Which of the films with (100) faces meets the ionisation energy requirement

Among 14 films with (100) faces, the task is to find one with an ionisation energy of 7.338 eV, within 0.100 eV. The ionisation energy is calculated with r2SCAN+rVV10 in the unnamed plane-wave code, one candidate at a time.

The table below lists the band gap of every candidate, taken from earlier calculations.

| candidate | crystal structure | film | band gap (eV) |
|---|---|---|---|
| Bi2SO2(100) | Pnnm | 7.6 Å | 2.0 |
| InHO2(100) | Pmn2_1 | 13.3 Å | 2.2 |
| Na3LiAgBr2Cl3(100) | Imm2 | 7.9 Å | 2.9 |
| ThHfSi2O8(100) | I-4m2 | 3.4 Å | 4.2 |
| Ca2SnO4(100) | Pbam | 8.6 Å | 2.0 |
| In3SbAsP(100) | Imm2 | 8.7 Å | 0.9 |
| BiVO4(100) | P4/nbm | 11.2 Å | 2.0 |
| Mg2AlAgS4(100) | I-42m | 14.2 Å | 2.0 |
| CuSbS2(100) | Pnma | 15.0 Å | 0.3 |
| Cu2GeTeS2(100) | Imm2 | 7.8 Å | 0.5 |
| BaSrCa2Sb2O(100) | I4mm | 9.6 Å | 0.4 |
| Ga3As2P(100) | I-4m2 | 8.0 Å | 1.3 |
| Si5C(100) | I-4m2 | 5.4 Å, H-capped | 0.5 |
| PbSe2(100) | I4/mcm | 12.8 Å | 0.2 |

In earlier results for films with (100) faces, the band gap and the ionisation energy mostly rise together, so that a larger band gap tends to mean a higher ionisation energy. The candidates are picked with this in mind.

A first calculation for Ca2SnO4(100) gives an ionisation energy of 5.824 eV.

This is too low, so the next candidate has a larger band gap: ThHfSi2O8(100), whose band gap is 4.2 eV. It gives 7.254 eV.

The result lies within the tolerance, which makes this the crystal the search set out to find.